We look for a change in volume per atom of -1.853 %, within 0.200 %, among 10 lanthanum-doped crystals. The candidates are calculated one after the other with PBE, run in Quantum ESPRESSO 7.5.

We start from values found in earlier calculations. The following table gives the distance to the site's neighbours for each candidate.

| candidate | crystal structure | defect | mean distance to neighbours (Å) |
|---|---|---|---|
| Y2TaNbO8 | C2 | La-doped, cell of 24 atoms | 2.48 |
| BaLiF3 | cubic perovskite | La-doped, cell of 40 atoms | 2.75 |
| Ba2SrZr3O9 | P-3m1 | La-doped, cell of 30 atoms | 2.95 |
| BaSnS2 | P2_1/c | La-doped, cell of 32 atoms | 2.98 |
| YCrO4 | I4_1/a | La-doped, cell of 24 atoms | 2.49 |
| Sr3Ti2O7 | I4/mmm | La-doped, cell of 24 atoms | 2.76 |
| CaIn2 | P6_3/mmc | La-doped, cell of 36 atoms | 3.56 |
| Ba5Al5Pb | P-6m2 | La-doped, cell of 33 atoms | 3.40 |
| Sr3Ti2NbO9 | P4/mmm | La-doped, cell of 30 atoms | 2.78 |
| Sr5Ca3 | I4/mmm | La-doped, cell of 32 atoms | 4.10 |

A trend from earlier results guides the choice. Among lanthanum-doped crystals, those whose distance to the site's neighbours is larger mostly have a change in volume per atom that is smaller.

1. We begin with La-doped Sr3Ti2O7. Its change in volume per atom comes out as 0.243 %.
2. We are above the target, so the next crystal should have a larger distance to the site's neighbours. La-doped Ba5Al5Pb fits, with 3.40 Å, and gives -1.878 %.

The result lies within the tolerance, so we have found the crystal we wanted after two runs.